**Screening crystals of space group R3 for a given minimum direct gap**

The task is to find, among 11 crystals of space group R3, one with a minimum direct gap within 0.20 eV of 2.15 eV. Each candidate requires a separate HSE06@PBE calculation in GPAW. The geometries were taken from a prior relaxation with PBEsol.

For every candidate the mean atomic mass is available in advance:

| candidate | mean atomic mass (u) |
|---|---|
| LuAlGa2S6 | 53 |
| Al2GeSnO6 | 34 |
| Ga5InAs6 | 76 |
| ZnCd5Te6 | 116 |
| ZnCdSi2O6 | 33 |
| Ga8AsP7 | 53 |
| Li2ZrWO6 | 38 |
| Li2NbSbO6 | 32 |
| Ga3InO6 | 42 |
| In2CdGeO6 | 51 |
| Li2NbAsO6 | 28 |

For crystals of space group R3, earlier results indicate that the minimum direct gap is mostly smaller where the mean atomic mass is higher. The search uses this as a guide.

Al2GeSnO6 is calculated first. Its minimum direct gap is 3.05 eV.

Too high. Next: In2CdGeO6, with a higher mean atomic mass (51 u). Result: 2.74 eV.

From a straight line through the two latest results, the mean atomic mass sought is about 83 u, so Ga5InAs6, whose mean atomic mass of 76 u is nearest among those remaining, is calculated next. It gives 0.93 eV.

The value is below the target, which calls for a lower mean atomic mass. LuAlGa2S6, at 53 u, gives 2.17 eV.

This is the crystal sought. The search is complete after four runs.